The task is to find the biaxial strain in the (001) plane that brings the minimum optical phonon frequency of Si2GeSn (P-4m2) to 48.02 cm⁻¹, within 0.60 cm⁻¹. Each run is a calculation with GFN1-xTB in tblite 0.8.0. Runs are possible only at the settings -1.2, 0, +1.2 and +2.4 %.

A first calculation at +1.2 % yields 44.14 cm⁻¹. The value falls short of the target. We do not yet know the direction of change, so a second run is made at −1.2 %. The result is 36.30 cm⁻¹.

A straight line through the last two runs reaches the target at about +2.4 %. The nearest available setting is +2.4 %. It gives 48.30 cm⁻¹. That is close enough to 48.02 cm⁻¹. No further run is needed.